The question was at which share of Cd replaced by Zn the mean nearest-neighbour distance of MgCdTe2 (R3m) comes to 2.8331 Å, within 0.0060 Å. We answered it with PET-OMat-S calculations in UPET. Only the settings 0, 25, 50, 75 and 100 % can be computed.

At 100 %, the first calculation gave 2.7132 Å. The search began at an extreme setting. That run gave a value below the target. All remaining candidates therefore lie on one side. The next run, at 50 %, gives 2.7554 Å. The last step went the right way but not far enough, so the next run was at 25 %, further on. It gave 2.7861 Å. Since the last step moved toward the target without reaching it, we went on to 0 %. This gave 2.8334 Å. This meets the tolerance. In total, the search required four runs. Interpolating between the runs, exactly 2.8331 Å would be reached at about 0.2 %.